Target: a formation energy of -1.2833 eV/atom, within 0.0700 eV/atom. Candidates: 13 crystals of space group C2/m. Each is calculated in turn with PBEsol in Quantum ESPRESSO 7.5. Known values of the mean nearest-neighbour distance from earlier calculations are listed for all candidates.

```
candidate    mean nearest-neighbour distance (Å)
Li3AlGa2S6                                  2.47
Zr7HfC6N2                                   2.30
HfTiN2                                      2.14
LiNbS3                                      2.45
Zr2ZnAl2Ni                                  2.55
Si3SnO8                                     1.80
ZnGa4Ni                                     2.43
Y3Ga2Ir2Sb2                                 2.68
RbCu3S2                                     2.42
Na3YIn2S6                                   2.70
Pb2SeS                                      2.98
WMo2Si2Ge4                                  2.62
LaCO                                        2.01
```

The choice of candidates relies on earlier results for crystals of space group C2/m. There, the formation energy mostly rises with the mean nearest-neighbour distance. Those with a larger mean nearest-neighbour distance mostly have a higher formation energy.

The search starts with WMo2Si2Ge4. The calculated formation energy is -0.2823 eV/atom. The last result is too high. A crystal with a smaller mean nearest-neighbour distance is next. This is HfTiN2, with a mean nearest-neighbour distance of 2.14 Å. It gives -1.9313 eV/atom. The last two results define a straight line. It reaches the target near a mean nearest-neighbour distance of 2.33 Å. Zr7HfC6N2 is the nearest candidate left, at 2.30 Å. It gives -1.2429 eV/atom. This crystal matches the target of -1.2833 eV/atom. The search is complete after three runs.